The task is to find which of 9 crystals of space group Cm that contain selenium has a band gap of 0.34 eV, within 0.04 eV. The band gap is calculated for one candidate at a time with LDA in CP2K. The crystal structures were relaxed beforehand with a different method, PBEsol.

The known mean atomic mass of the candidates is as follows.

| candidate | mean atomic mass (u) |
|---|---|
| Na2In2SeS3 | 56 |
| Mg3Hg3Se4S2 | 88 |
| Ge2Sb2Te3Se2 | 103 |
| Cd4Pb4SeS7 | 99 |
| Cd5HgTe5Se | 123 |
| CsRb3Se6 | 86 |
| Ge3SnTe2Se2 | 94 |
| Ge5Te2Se2S | 81 |
| Sn4Se3S5 | 73 |

The choice of candidate follows a trend from earlier results for crystals of space group Cm that contain selenium: where the mean atomic mass is higher, the band gap is mostly smaller.

The first candidate is Mg3Hg3Se4S2, with a band gap of 0.26 eV. The result is too low, so the next candidate has a lower mean atomic mass: Ge5Te2Se2S, with 81 u. It gives 0.28 eV. Drawing a straight line through the last two results places the target near a mean atomic mass of 60 u. Next is Na2In2SeS3 (56 u), which gives 1.24 eV. The linear estimate from the last two results is a mean atomic mass of about 79 u. The closest remaining candidate is Sn4Se3S5, with 73 u. It gives 0.36 eV. The result is close enough to the target, and the search stops at this crystal.